We want the share of In replaced by Y that brings the volume per atom of In2O3 (R-3c) to 13.499 Å³. A deviation of up to 0.090 Å³ is accepted. The runs use HSE06, in the unnamed plane-wave code. We can only run the calculations at 0, 25, 50, 75 and 100 %.

A first calculation at 0 % gives 12.683 Å³.

The first setting was the outermost one available. Its value was too low. So the remaining choices all lie on one side. We try 50 % next and obtain 13.532 Å³. This meets the target of 13.499 Å³. We stop here.